# Screening crystals that contain scandium for a target band gap

We search 11 crystals that contain scandium for a crystal with a band gap of 1.532 eV, accepting deviations up to 0.100 eV. Each candidate is calculated separately with r2SCAN in GPAW 26.7.0. The following table lists the mean nearest-neighbour distance of each candidate, as known from earlier calculations.

\begin{tabular}{lrr}
\hline
candidate & structure & mean nearest-neighbour distance (Å) \\
\hline
Sc2AlN3 & I4/mmm & 2.0873 \\
ScGa2Ru & Heusler & 2.7071 \\
ScTaO4 & P-4m2 & 2.0098 \\
ScZn2Au & Heusler & 2.7589 \\
ScHf5 & P-62m & 3.1277 \\
ScAuGe & P6\_3mc & 2.6796 \\
Sc2ZnIr & Heusler & 2.8258 \\
YScIn2N4 & Cm & 2.2904 \\
Sc2Al2InN5 & C2/m & 2.1158 \\
YScIn2N4 & P4mm & 2.2661 \\
ScAl2GaN4 & P-42m & 1.9408 \\
\hline
\end{tabular}

Among crystals that contain scandium, a larger mean nearest-neighbour distance has in earlier results mostly gone together with a smaller band gap. The search uses this to decide which candidate to try. As the first candidate we take ScZn2Au. Its band gap comes out at 0.000 eV. The result is below the target, so we continue with YScIn2N4 (Cm), a candidate with a smaller mean nearest-neighbour distance (2.2904 Å), and obtain 1.595 eV. After two runs, YScIn2N4 (Cm) is found to meet the target of 1.532 eV, with a value of 1.595 eV.